The aim was to find which of 12 crystals that contain titanium had a mean nearest-neighbour distance of 1.991 Å, within 0.030 Å. The mean nearest-neighbour distance was calculated for one candidate at a time with PBEsol in VASP. Known values of mean atomic mass for the candidates are listed below.

```
candidate	mean atomic mass (u)
Ti4CN (I-4m2)	36.25
TiSnN2 (Ima2)	48.65
Ti2Ta2Al5Ni (P4mm)	65.12
Ti2TaC3 (P-3m1)	52.12
Ba4Zr3TiO12 (P4/mmm)	53.14
TiO2 (C222_1)	26.62
Ti2TaAl5 (Pmm2)	51.45
Hf3Ti2WN6 (Pm)	74.92
TiMo3N4 (P6_3/mmc)	48.97
HfTi3O8 (Amm2)	37.51
ZrTi2TaSi4Ge4 (C222)	64.23
MgTi2O4 (spinel)	26.29
```

Among crystals that contain titanium, a higher mean atomic mass mostly went with a larger mean nearest-neighbour distance in earlier results, and the search made use of this. The search started from Ti2TaC3, which gave 2.169 Å. Since the value was too high, TiSnN2 was calculated next, as its mean atomic mass of 48.65 u was lower. The result was 1.996 Å. This crystal satisfied the target within the tolerance, and no further candidates were checked.